# Searching among films with (111) faces for a given surface energy

With r2SCAN in VASP, the surface energy of 10 films with (111) faces is calculated in turn to find one within 0.050 J/m² of 1.171 J/m².

Known values of mean nearest-neighbour distance from earlier calculations:

```
candidate      crystal structure    film  mean nearest-neighbour distance (Å)
Ni(111)                      fcc  10.2 Å                                2.446
TiAl3(111)            Cu3Au type   6.8 Å                                2.739
YGa3(111)             Cu3Au type  14.6 Å                                2.917
Al3Cu(111)            Cu3Au type   4.5 Å                                2.712
K2Te(111)           antifluorite  14.3 Å                                3.529
CdPt3(111)            Cu3Au type   4.6 Å                                2.752
HgPt3(111)            Cu3Au type  11.5 Å                                2.810
Cs2TeI6(111)               Fm-3m   6.7 Å                                3.187
Rb2TeCl6(111)              Fm-3m   6.1 Å                                2.743
Cs2SnI6(111)               Fm-3m   6.7 Å                                3.130
```

In earlier results for films with (111) faces, mean nearest-neighbour distance and surface energy mostly move in opposite directions, a larger mean nearest-neighbour distance coming with lower values of surface energy. The next candidate is chosen accordingly.

The search starts with CdPt3(111): 1.430 J/m². This is above the target. A candidate with a larger mean nearest-neighbour distance should help, and YGa3(111) has one, at 2.917 Å. Its result is 0.916 J/m². Through the last two results, a straight line meets the target near a mean nearest-neighbour distance of 2.835 Å. HgPt3(111), with 2.810 Å, is closest of those left and gives 1.131 J/m². This crystal is the one looked for, found after three runs.